Finding the share of Ba replaced by Sr that gives BaNiO2 (Cmcm) a chosen lattice parameter a

This search looks for the share of Ba replaced by Sr at which the lattice parameter a of BaNiO2 (Cmcm) equals 5.709 Å, to within 0.009 Å. All runs are done with HSE06 in VASP 6.6.1. The search is limited to the settings 0, 25, 50, 75 and 100 %, since runs are possible there and nowhere else.

The search starts at 0 %. The result is 5.751 Å.

The first run used a setting at one end of the range, and its result was too high. Only settings on one side of it remain. The next run uses 50 % and gives 5.665 Å.

A linear estimate from the last two runs points to about 24 %. The closest setting on offer is 25 %. It gives 5.712 Å.

This result is close enough to the target, so no further run is needed.